We search 10 crystals of space group Pm-3m for a refractive index of 1.675, allowing 0.020. One candidate at a time is calculated with PBEsol in VASP 6.6.1.

The band gap of every candidate is already known from earlier calculations. The table lists these values.

```
candidate  band gap (eV)
Sr4Se3S              2.1
Ca3PCl3              1.7
Li4Cl3F              5.7
Na3BrO               1.9
Ca3SbCl3             1.6
CsRb3I4              3.7
Rb3AgCl4             1.8
Ca3AsCl3             1.7
K3AgCl4              1.8
KAg3Cl4              0.9
```

Among crystals of space group Pm-3m, a larger band gap mostly goes with a lower refractive index, as earlier results show. The search uses this to pick candidates.

For the first candidate, Sr4Se3S, the result is 2.297.

The value exceeds the target. A crystal with a larger band gap is next, Li4Cl3F with 5.7 eV, and it gives 1.688.

This is the crystal sought. It was found after two runs.